### Screening crystals with the Heusler structure that contain silver for a chosen mean nearest-neighbour distance

I go through 13 crystals with the Heusler structure that contain silver one by one, calculating the mean nearest-neighbour distance with PET-OMAD-S in UPET 0.3.1, until one is within 0.01 Å of 2.88 Å. The candidates with their known mean atomic mass:

\begin{tabular}{lr}
\hline
candidate & mean atomic mass (u) \\
\hline
YCdAg2 & 104.26 \\
LiCdAg2 & 83.77 \\
Li2AgBi & 82.68 \\
Mg2ZnAg & 55.47 \\
LiAg2Sn & 85.35 \\
Ca2AgAu & 96.25 \\
TiZnAg2 & 82.25 \\
Ni2AgSn & 85.99 \\
Li2AgSn & 60.12 \\
YAlAg2 & 82.91 \\
ScAlAg2 & 71.92 \\
MgAlAg2 & 66.76 \\
ScCdAg2 & 93.28 \\
\hline
\end{tabular}

In earlier results for crystals with the Heusler structure that contain silver, mean atomic masses and mean nearest-neighbour distances mostly rise together, a higher mean atomic mass with a larger mean nearest-neighbour distance. That guides which candidate I try.

The first crystal I calculate is ScAlAg2, with a mean nearest-neighbour distance of 2.82 Å. Since the value is too low, I pick TiZnAg2, whose mean atomic mass is higher at 82.25 u. Result: 2.73 Å. For TiZnAg2 the value went the wrong way despite its mean atomic mass, so the rule of thumb does not hold every time. The search continues. Since the value is too low, I pick Ca2AgAu, whose mean atomic mass is higher at 96.25 u. Result: 3.12 Å. Drawing a straight line through the last two points, I expect the target near a mean atomic mass of 87.63 u. I take Ni2AgSn (85.99 u) and get 2.63 Å. Taking the last two results as a straight line, the target lies at a mean atomic mass near 91.22 u, so I calculate ScCdAg2 (93.28 u) next: 2.88 Å. That is within tolerance: ScCdAg2 gives 2.88 Å. Total: five runs.